### Searching films with (110) faces that contain tellurium for a wanted electron affinity

Out of 10 films with (110) faces that contain tellurium, which one has an electron affinity of 3.9 eV (within 0.1 eV)? To find out, we calculated the electron affinity for the candidates one after the other, using PBEsol in VASP 6.6.1.

From earlier calculations we already know the band gap for every candidate. These values are shown here:

| candidate | crystal structure | film | band gap (eV) |
|---|---|---|---|
| BaPbTe2(110) | – | 10 Å, Pb at the surface | 0.787 |
| ReMoTe2S2(110) | Imm2 | 10.1 Å | 0.150 |
| ZnCdTeSe(110) | – | 9 Å, Se at the surface | 1.256 |
| Cs2Te(110) | Pnma | 9.7 Å | 1.640 |
| KNaLi2Te2(110) | Pmma | 7.0 Å | 1.785 |
| BaSrTe2(110) | – | 9 Å, Ba at the surface | 1.463 |
| Pb5TeS4(110) | I4/m | 13.4 Å | 0.788 |
| HgTe(110) | zinc blende | 9.2 Å | 0.600 |
| Cd3TeSe2(110) | Cmc2_1 | 13.0 Å | 1.214 |
| CaTe(110) | rock salt | 20.0 Å | 1.219 |

For films with (110) faces that contain tellurium, a larger band gap usually goes along with a smaller electron affinity, based on earlier results. This helped us choose the next candidate.

First we calculated BaSrTe2(110): 2.5 eV.

The value is below the target, so we picked BaPbTe2(110), which has a smaller band gap (0.787 eV). Its result is 4.5 eV.

The value is above the target, so we picked Cd3TeSe2(110), which has a larger band gap (1.214 eV). Its result is 4.4 eV.

Since this is too high, the next candidate should have a larger band gap. We chose ZnCdTeSe(110) (1.256 eV) and got 4.2 eV.

We made four runs in total and did not find the crystal we were after. From what we have seen so far, and following the rule that guided the search, its band gap should be somewhere between 1.256 eV and 1.463 eV. Unfortunately, no candidate we have not tried yet lies between those two values. The best we managed was 4.2 eV, for ZnCdTeSe(110).